At what share of Na replaced by Li does the band gap of NaRhO2 (R-3m) reach 1.19 eV, within 0.01 eV? We answer this with PBEsol calculations in SIESTA 5.4.2. Runs are limited to 0, 33.3, 66.7 and 100 %, and no intermediate settings are available.

The first run, at 100 %, gives 1.32 eV.

A value that is too high at the outermost setting leaves only one direction for the search. The next run therefore used 66.7 %, and the value obtained was 1.23 eV.

Moving further in the same direction, to 0 %, is the next step, since the last one was right but insufficient. It gives 1.17 eV.

From the last two runs, a linear estimate puts the target at roughly 22 %. The run at 33.3 %, the nearest available setting, gives 1.19 eV.

This lies within the tolerance, and the search is complete after four runs in total.